The question is which of 13 nitrogen-doped crystals that contain carbon has a substitution energy of -1.07 eV, within 0.10 eV. We calculate the substitution energy with r2SCAN in VASP, one candidate at a time.

Earlier calculations already give the change in volume per atom for every candidate. These values are collected here.

| candidate | crystal structure | defect | change in volume (%) |
|---|---|---|---|
| Si4SnC5 | Cm | N-doped, cell of 30 atoms | -0.6 |
| YC2 | I4/mmm | N-doped, cell of 24 atoms | -0.8 |
| SiC | P3m1 | N-doped, cell of 40 atoms | -0.5 |
| Nb2PC | P6_3/mmc | N-doped, cell of 32 atoms | -0.2 |
| HfSi4C5 | I-4 | N-doped, cell of 40 atoms | -0.6 |
| Nb2C | Pnma | N-doped, cell of 24 atoms | -0.6 |
| Zr2AlC | P6_3/mmc | N-doped, cell of 32 atoms | -0.8 |
| Si3SnC4 | P-43m | N-doped, cell of 32 atoms | -0.5 |
| MoSiC2 | P6_3mc | N-doped, cell of 32 atoms | -0.6 |
| HfC | rock salt | N-doped, cell of 32 atoms | -0.4 |
| GeC | zinc blende | N-doped, cell of 32 atoms | -0.3 |
| Hf2TlC | P6_3/mmc | N-doped, cell of 32 atoms | -0.7 |
| SrHfB2C2 | P-3m1 | N-doped, cell of 24 atoms | 0.0 |

A useful guide comes from earlier results for nitrogen-doped crystals that contain carbon: where the change in volume per atom is larger, the substitution energy is mostly higher as well.

1. Our first calculation was for N-doped Si4SnC5. Its substitution energy is -0.11 eV.
2. The result is above the target, which points to a crystal with a smaller change in volume per atom. Next is N-doped YC2 (-0.8 %), giving -1.03 eV.

This crystal is the one we were looking for, so the search stops here.